### Searching crystals that contain silicon for a target maximum zone-centre phonon frequency without LO shift

Among 13 crystals that contain silicon, we looked for a maximum zone-centre phonon frequency without LO shift of 1016 cm⁻¹, within 20 cm⁻¹. The maximum zone-centre phonon frequency without LO shift was computed with PET-MAD-S 1.6+D3(BJ) in UPET for one candidate at a time.

Earlier calculations give the bulk modulus of every candidate. These values are listed below.

```
candidate    structure  bulk modulus (GPa)
TiSiC2             R3m              188.01
Si3Sn3N8           P-6              133.34
Ru4SiGe3            R3              158.99
Zr3Si3N8           P-6              112.25
CdAg2SiTe4       I-42m               47.24
Mg2SiSnN4          I-4              153.95
BeCu2SiSeS3         Cm               88.77
SiBPN4              R3              211.53
ZrSiC2             R3m              159.12
TiSi4GeN8        F-43m              268.02
HfSiC2          P6_3mc              166.47
CdCu2SiSe4       I-42m               66.62
Si2Ge2SnC         P3m1               89.13
```

Among crystals that contain silicon, a higher bulk modulus mostly goes with a higher maximum zone-centre phonon frequency without LO shift, according to earlier results. This trend guided the search.

The first candidate is ZrSiC2. Its maximum zone-centre phonon frequency without LO shift is 787 cm⁻¹.

To raise the result, we chose SiBPN4, whose bulk modulus is higher (211.53 GPa). This gives 1397 cm⁻¹.

A straight line through the last two results points to a bulk modulus near 178.80 GPa. The nearest candidate left is TiSiC2 (188.01 GPa), and it gives 799 cm⁻¹.

The search ends here with no result. The bulk modulus sought lies between 188.01 GPa and 211.53 GPa, as follows from the computed values and the search rule. None of the uncomputed candidates falls in this window. The closest result remains that of TiSiC2, at 799 cm⁻¹, against a target of 1016 cm⁻¹.